### Finding the biaxial strain in the (010) plane at which La5YO9 (Cm) has the wanted mean nearest-neighbour distance

The question for La5YO9 (Cm) is at which biaxial strain in the (010) plane its mean nearest-neighbour distance reaches 2.370 Å, within 0.001 Å. We answer it with MACE-MPA-0 calculations in MACE 0.3.16. The setup allows runs at -3.6, -2.4, -1.2 and 0 % only, and nothing in between.

At 0 %, the starting point, the result is 2.377 Å. Our current value was too high. Physics helps here: stretching a crystal usually moves its atoms apart. That fixes the side of the next setting, -2.4 %, and the run there gave 2.361 Å.

Drawing a straight line through the last two results puts the target at roughly -1.0 %. The next run was therefore at -1.2 %, the nearest available setting, and gives 2.370 Å. The value is within the tolerance, and we stopped the search at this point, after three runs in total.